## Screening crystals of space group I-4m2 by their elastic constant C33

In this example we search among 12 crystals of space group I-4m2. The goal is an elastic constant C33 of 140 GPa, within 7 GPa. We run SevenNet-0 calculations in SevenNet 0.13.0, one candidate after another.

Before we start, let us look at what is known. Earlier calculations provide the mean nearest-neighbour distance of each candidate. The table lists them.

```
candidate     mean nearest-neighbour distance (Å)
GaIn2As2P                                   2.547
GaIn4As2P3                                  2.557
La2Ti3MnO10                                 1.998
ZrVNiSi2                                    2.468
SrMnAgAs2                                   2.798
YTaSi2O8                                    1.734
NbAl2Ru                                     2.757
Al2Ga3Sb2As3                                2.538
Zn4CuO5                                     1.995
Al3As2P                                     2.434
Mg3Te2Se                                    2.714
Zn4CdO5                                     2.031
```

The mean nearest-neighbour distance is a good guide here. For crystals of space group I-4m2, earlier results show that a larger mean nearest-neighbour distance mostly means a lower elastic constant C33. We choose candidates with this in mind.

We start with SrMnAgAs2. The calculation gives 68 GPa.

This falls short of the target. Next we look for a smaller mean nearest-neighbour distance. We take GaIn4As2P3, whose mean nearest-neighbour distance is 2.557 Å. It yields 86 GPa.

A linear estimate from the last two results places the target near a mean nearest-neighbour distance of 1.834 Å. The closest remaining candidate is YTaSi2O8, at 1.734 Å, giving 427 GPa.

A straight line through the last two results puts the target at a mean nearest-neighbour distance of about 2.427 Å. Of the remaining candidates, Al3As2P comes nearest (2.434 Å), and it gives 109 GPa.

The result is below what we want. We turn to Zn4CdO5, which has a smaller mean nearest-neighbour distance of 2.031 Å. Its calculation gives 141 GPa.

Here we have found the crystal we were looking for. No more candidates need checking.